## Young's modulus across crystals of space group I-4m2 that contain phosphorus and choice of a crystal with the wanted value

Calculations with LDA (CP2K 2026.2) were run on one candidate after the other to find which of 9 crystals of space group I-4m2 that contain phosphorus has a Young's modulus of 102.77 GPa, with a tolerance of 2.00 GPa. The formation energy of each candidate, known from earlier calculations, is listed in the following table.

| candidate | formation energy (eV/atom) |
|---|---|
| GaIn2Sb2P | -0.1290 |
| GaIn2Bi2P | -0.0186 |
| Al2InSbP2 | -0.3107 |
| Al2TlP3 | -0.3347 |
| Ga2InBi2P | -0.0080 |
| Al5As2P3 | -0.5752 |
| Al3As2P | -0.5389 |
| GaIn2As2P | -0.2396 |
| Ga2CuPS2 | -0.6158 |

The choice of candidates was guided by earlier results for crystals of space group I-4m2 that contain phosphorus, in which those with a higher formation energy mostly show a lower Young's modulus.

1. The first candidate is Ga2CuPS2, with a calculated Young's modulus of 114.82 GPa.
2. Too high. A crystal with a higher formation energy is chosen, Al3As2P (-0.5389 eV/atom), and gives 113.34 GPa.
3. As the value is above the target, Al2TlP3 is chosen next for its higher formation energy of -0.3347 eV/atom, and it gives 103.39 GPa.

This matches 102.77 GPa within the tolerance, and the search ends with this crystal.